Here the question is which of 9 crystals that contain lanthanum reaches a formation energy of -2.88 eV/atom within 0.10 eV/atom, answered by calculating one candidate at a time with LDA in VASP. Earlier calculations provide the mean nearest-neighbour distance of each candidate, as given in the table below.

```
candidate    structure  mean nearest-neighbour distance (Å)
La3Al       Cu3Au type                               3.4167
LaCoO3            R-3c                               1.9932
LaPd2Ge2        I4/mmm                               2.6530
LaYBi2Se4       P4/mmm                               2.9672
LaO2            I4/mmm                               2.1027
CsLaO2            P4mm                               2.4102
LaLuO3            P3m1                               2.2383
La2CoAuSb4       P-4m2                               2.9134
La3YO6              Cm                               2.3098
```

In earlier results for crystals that contain lanthanum, a larger mean nearest-neighbour distance usually came with a higher formation energy. Candidates were selected with this in mind. For La2CoAuSb4, the first candidate, the result is -0.68 eV/atom. Too high. A crystal with a smaller mean nearest-neighbour distance is chosen, LaO2 (2.1027 Å), and gives -2.85 eV/atom. The search thus ends with this crystal, which meets the target within the tolerance.